Among 8 crystals of space group Pm we look for a crystal whose volume per atom is 24.58 Å³ to within 0.40 Å³. Each candidate is calculated separately with PET-OMat-S+D3(BJ), using UPET.

The mean atomic mass of each candidate is already known and listed below.

| candidate | mean atomic mass (u) |
|---|---|
| GaIn5P6 | 69 |
| HfPtSe2S2 | 99 |
| InBiSb6Te12 | 129 |
| Hg4Te2SeS | 146 |
| MgHgSe2 | 96 |
| WMoSe2S2 | 84 |
| Zn4Te2SeS | 78 |
| Cd4Te2SeS | 102 |

The choice is guided by a trend seen in earlier results for crystals of space group Pm: where the mean atomic mass is higher, the volume per atom is mostly larger.

The first candidate is InBiSb6Te12. Its volume per atom comes out as 31.78 Å³.

The value is too high. Moving to a lower mean atomic mass, we calculate MgHgSe2, whose mean atomic mass is 96 u, and obtain 27.59 Å³.

Linear estimate from the last two results: the target should lie at a mean atomic mass near 72 u. The closest remaining candidate is GaIn5P6, with 69 u. Its result is 24.61 Å³.

Since this value is within the tolerance of the target, the crystal is the one sought, found after three runs.